# Biaxial strain in the (0001) plane needed for a given mean nearest-neighbour distance in Zn2HgTe2Se (P3m1)

At what biaxial strain in the (0001) plane is the mean nearest-neighbour distance of Zn2HgTe2Se (P3m1) equal to 2.572 Å, within 0.001 Å? Stillinger-Weber calculations in LAMMPS 22 Jul 2025 give the answer. The search is limited to -3.6, -2.4, -1.2 and 0 %, as runs at other settings are not possible.

The search starts at 0 %, with a result of 2.579 Å.
The value so far is too high. Since stretching a crystal usually moves its atoms apart, the next setting is −1.2 %. It gives 2.572 Å.
That result is close enough to 2.572 Å. The search stops after two runs.